Calculations with Quantum ESPRESSO at the PBEsol level are used to find the biaxial strain in the (10-10) plane at which AlH3 (R-3c) has a bulk modulus of 36.7 GPa ± 0.5 GPa. Calculations are available only at -1, 0, +1 and +2 %.

Starting value: 33.7 GPa at +2 %. After the first run, at a boundary setting, the value fell short of the target. The search continues on the one remaining side with 0 %, which yields 40.1 GPa.

A linear estimate based on the last two runs gives +1.1 %. The closest available setting is +1 %. It yields 36.8 GPa. This value meets the target within the tolerance, and the search is finished after three runs.

Table of runs, in the order performed:

| strain (%) | bulk modulus (GPa) |
|---|---|
| 2 | 33.7 |
| 0 | 40.1 |
| 1 | 36.8 |